Question: at which pressure does the density of WO3 (Cmcm) reach 7.12 g/cm³, within 0.02 g/cm³? Calculations with PBEsol in the unnamed code answer it. The accessible settings are limited to -1, 0, 0.3, 1.5, 3, 5, 7.5 and 10 GPa.

At 0 GPa the first run gives 6.91 g/cm³. So far the value is too low, and pressure raises the density. Hence the next run uses 3 GPa. Result: 7.03 g/cm³. By a straight line through the last two points, the target lies at about 5.25 GPa. 5 GPa is nearest and gives 7.11 g/cm³. That is within the tolerance. The search stops here, after three runs.